# Selecting from crystals that contain tin by bulk modulus

Goal: among 10 crystals that contain tin, find one with a bulk modulus of 88 GPa within 6 GPa. Each candidate is calculated in turn with PBEsol using VASP. Each candidate's volume per atom, known from earlier calculations, is shown in the table.

```
candidate,volume per atom (Å³)
SnPb2S3 (I4/mmm),25.0
Mg2SnS3 (P-3m1),19.6
YAuSn (half-Heusler),24.4
CdSnO3 (R32),13.0
TiSnPb2O6 (Fm-3m),12.8
CdSnPbCl6 (P312),27.9
Ba2TiSnO6 (P4mm),13.5
RbSnI3 (cubic perovskite),46.5
SiGe2SnO8 (P-1),9.7
Na2AuSn (F-43m),21.0
```

Earlier results for crystals that contain tin show that those with a larger volume per atom mostly have a lower bulk modulus. This guides the choice.

1. With SiGe2SnO8 as the starting point, the result is 233 GPa.
2. With the value too high, CdSnPbCl6 is tried next for its larger volume per atom of 27.9 Å³. Result: 38 GPa.
3. From the last two results, a straight line points to a volume per atom near 23.2 Å³. Running YAuSn, at 24.4 Å³, gives 91 GPa.

That matches the target of 88 GPa, so this is the crystal the search was looking for. Total: three runs.